Take 11 crystals that contain niobium. We're looking for a volume per atom of 14.1 Å³, to within 0.3 Å³. We compute one candidate at a time, with HSE12s in the unnamed code. For each candidate we already know the mean atomic mass. Here it is:

| candidate | structure | mean atomic mass (u) |
|---|---|---|
| NbMoAs4 | P2/m | 81 |
| NbMo2Si6 | C222 | 50 |
| NbN | rock salt | 53 |
| Nb2CrMo3 | R-3m | 88 |
| TaNb7N8 | P-6m2 | 59 |
| TiNbSi4 | F222 | 42 |
| Nb2Cr3Mo | R-3m | 73 |
| Nb3In | P4/mmm | 98 |
| NbW2Si6 | C222 | 70 |
| NbS | NiAs type | 62 |
| NbMo2 | cubic Laves | 95 |

We look at earlier results for crystals that contain niobium. Those with a higher mean atomic mass mostly show a larger volume per atom. So we choose with that in mind.

For NbMoAs4, the volume per atom is 17.1 Å³. That's our starting point. Too high. So next we want a lower mean atomic mass. That's TaNb7N8, at 59 u. It gives 10.4 Å³. The straight line through the last two results hits the target near 71 u in mean atomic mass. Of the crystals left, NbW2Si6 is nearest, with 70 u. It comes out at 13.5 Å³. Linear estimate: a mean atomic mass of about 72 u. Closest remaining: Nb2Cr3Mo, at 73 u. Value: 14.3 Å³. Good. This is the crystal we wanted.